Which of the films that contain strontium has the wanted surface energy

Which of 12 films that contain strontium has a surface energy of 0.323 J/m², within 0.030 J/m²? Candidates are calculated one at a time with PBEsol in VASP.

Earlier calculations already give the mean nearest-neighbour distance of every candidate, listed below.

```
candidate       crystal structure   film  mean nearest-neighbour distance (Å)
SrCuPbO3(100)                Imm2  7.0 Å                                2.060
SrNi2Ge2(101)              I4/mmm  7.7 Å                                2.419
SrF2(010)                    Pnma  3.8 Å                                2.365
SrZrO3(001)                  Pnma  5.8 Å                                2.082
Cs5Sr2Sb3(100)             I4/mmm  5.9 Å                                3.557
Sr2ZrHfN4(010)               C2/m  5.0 Å                                2.246
SrZrO2(11-20)                 R3m  7.3 Å                                2.090
BaSrI2F2(010)              P2_1/m  9.1 Å                                2.667
SrCuO2(001)                  Cmcm  3.9 Å                                1.976
Sr2N(11-20)                  R-3m  3.8 Å                                2.344
SrCaTi2O6(100)              I-42m  5.4 Å                                1.946
Sr2SO(11-20)                 R-3m  7.8 Å                                2.481
```

Previous data on films that contain strontium link a larger mean nearest-neighbour distance to a lower surface energy in most cases, and that steers which candidate comes next.

The search starts with SrCaTi2O6(100), whose surface energy comes out at 0.923 J/m². The result lies above the target, so the search moves to a larger mean nearest-neighbour distance. Sr2SO(11-20), at 2.481 Å, gives 0.700 J/m². The linear estimate from the last two results is a mean nearest-neighbour distance of about 3.385 Å. Of the crystals left, Cs5Sr2Sb3(100), at 3.557 Å, is nearest, and it gives 0.219 J/m². Below target, so the next pick is BaSrI2F2(010), whose mean nearest-neighbour distance, 2.667 Å, is smaller. Result: 0.305 J/m². Found it. This crystal meets the tolerance after four runs.